# Effective hole mass across a set of crystals of four elements

We search 13 crystals of four elements for an effective hole mass of 1.31 mₑ, within 0.07 mₑ, calculating one candidate at a time with r2SCAN+rVV10 in VASP. Structural relaxation was done separately, with r2SCAN, before these calculations.

For each candidate, the band gap from earlier calculations is given in the table.

```
candidate	band gap (eV)
ZnCdHgTe3 (Cm)	0.65
MgZnCd2O4 (Cmc2_1)	0.96
Cs2SiCl3F3 (Fmm2)	5.21
Na2CaSiO4 (I-42m)	4.49
LaScAl2O6 (P-3m1)	3.97
MgSiAsP (I2_12_12_1)	1.51
CaHf2PbO6 (I-42m)	3.88
Zr2NiPtGe2 (P-4m2)	0.49
Zr2HfPb3Se9 (P3m1)	0.39
ZnPbSeS (P3m1)	0.76
La2YAlO6 (C2/m)	4.41
Cs2SiCl2F4 (I4/mmm)	6.11
ScAlIn2N4 (I-4m2)	1.30
```

Since earlier results for crystals of four elements mostly pair a larger band gap with a larger effective hole mass, the candidates are chosen accordingly. We start with ZnPbSeS, which gives 0.67 mₑ. This lies below the target. With its larger band gap of 1.30 eV, ScAlIn2N4 is calculated next and gives 0.83 mₑ. Below the target, the search moves to a larger band gap and takes MgSiAsP (1.51 eV). This gives 0.31 mₑ. Contrary to the rule of thumb, MgSiAsP lies further from the target. The band gap alone does not decide the result, and the search goes on. Being below the target, this calls for a larger band gap. CaHf2PbO6, at 3.88 eV, gives 1.30 mₑ. This crystal satisfies the tolerance and is the one looked for, and the search concludes after four runs.